Solution: choosing the pressure that gives ZrNi (Cmcm) its wanted lattice parameter b

Sought is the pressure that brings the lattice parameter b of ZrNi (Cmcm) to 9.94 Å, to within 0.01 Å, as calculated with PET-OMat-S in UPET 0.3.1. Only the following settings are available: 0, 5, 10 and 15 GPa.

At 10 GPa, the first run gives 9.73 Å. Here the value is too low. It is known that pressure usually shortens the lattice parameters, so 5 GPa is chosen next. The run gives 9.83 Å.

A straight line through the last two runs reaches the target at about −0.5 GPa. The nearest available setting is 0 GPa, which gives 9.94 Å. This is within the tolerance, so the search ends here.